This section determines the pressure at which NaS (P6_3/mmc) has a band gap of 1.358 eV, to within 0.007 eV, using PBE calculations in VASP. Only a fixed set of settings could be run, namely 0, 2, 4 and 6 GPa.

I began at 6 GPa, which gave 1.390 eV.

At the extreme setting used first, the result came out too high. This left settings on one side only, and the following run, at 4 GPa, gave 1.356 eV. Since this value lies within the tolerance, no further runs were needed, and the search took two runs in total.